What share of Bi replaced by Sb brings the formation energy of GeSnBi4Te8 (Cm) to -0.152 eV/atom? We accept anything within 0.003 eV/atom and find it with PBE+D3(BJ) calculations in VASP. The list of possible settings is short: 0, 25, 50, 75 and 100 %. Nothing outside that list can be run.

At 25 %, our first calculation comes out at -0.194 eV/atom. That falls short of the target. Since one run can't show the direction, we also try 75 %, which gives -0.158 eV/atom. We keep going in the same direction, to 100 %, since the last step didn't reach the target. The result is -0.142 eV/atom. The settings 75 % and 100 % are next to each other, and the target of -0.152 eV/atom falls between their results. Neither is close enough. The better of the two is 75 %, giving -0.158 eV/atom. If we join the two results with a straight line, it reaches the target at about 84 %.